At which biaxial strain in the (001) plane does the density of AgMo (Cmmm) reach 10.929 g/cm³, within 0.020 g/cm³? We answer this with LDA calculations in VASP 6.6.1. The workflow accepts only -1.6, -0.8, 0, +0.8 and +1.6 % as settings, so the answer has to come from this list.

The first run, at 0 %, gives 11.027 g/cm³. With the value too high, we turn to +1.6 %, because stretching a crystal usually lowers its density. This run gives 10.864 g/cm³. From the last two runs, a linear estimate gives about +0.96 %. The nearest setting we can use is +0.8 %, and it gives 10.943 g/cm³. That is within the tolerance, so no further runs are needed.